## Locating a target surface energy within a set of films that contain zinc

The aim was to identify, among 12 films that contain zinc, a crystal whose surface energy is 0.55 J/m² to within 0.03 J/m², with each candidate calculated in turn by SevenNet-0 in SevenNet 0.13.0.

Earlier calculations provide the mean nearest-neighbour distance for every candidate, as summarized below.

```
candidate           crystal structure    film  mean nearest-neighbour distance (Å)
MgZnF4(100)                      Cmmm   6.7 Å                                1.985
ScZnAlO4(11-20)                   R3m   8.0 Å                                1.908
ZnCd2HgO4(11-20)                 P3m1   6.9 Å                                2.062
Zn2SeS(10-10)                  P6_3mc   6.8 Å                                2.312
Li3ZnSn(11-20)                    R3m   4.6 Å                                2.725
MgZn3O4(010)                     Amm2  11.9 Å                                1.954
Zn2GaNO2(100)                  Cmc2_1  14.4 Å                                1.938
ZnSnO3(001)                      C2/m  18.0 Å                                1.980
Zn2CdSeS2(100)                   Imm2   6.0 Å                                2.379
Mg2Zn3Se2S3(11-20)                R3m   7.9 Å                                2.372
Zn2Al5(100)                      C2/m  14.1 Å                                2.728
MgZnTe2(11-20)                    R3m   4.4 Å                                2.648
```

Since earlier results for films that contain zinc show that a larger mean nearest-neighbour distance mostly goes with a lower surface energy, the candidates are chosen with this in mind.

The first candidate is Zn2CdSeS2(100), with a calculated surface energy of 0.37 J/m².

Since the result falls short of the target, we moved to a smaller mean nearest-neighbour distance and calculated Zn2SeS(10-10) (2.312 Å), obtaining 0.38 J/m².

With the result below the target, we turned to ZnCd2HgO4(11-20), whose mean nearest-neighbour distance of 2.062 Å is smaller, and found 0.43 J/m².

Being too low, this led us to a candidate with a smaller mean nearest-neighbour distance, namely MgZnF4(100) (1.985 Å), for which the calculation gives 0.40 J/m².

This result for MgZnF4(100) goes against the rule of thumb, moving away from the target, and so the mean nearest-neighbour distance cannot be all that matters. As the result is too low, ScZnAlO4(11-20) was taken next because of its smaller mean nearest-neighbour distance, 1.908 Å, and it gives 1.06 J/m².

On a linear estimate, the target should be met at a mean nearest-neighbour distance near 1.968 Å. ZnSnO3(001), with a mean nearest-neighbour distance of 1.980 Å, is the nearest of the remaining crystals and gives 0.56 J/m².

The search therefore ends with this crystal, which is the one that was sought.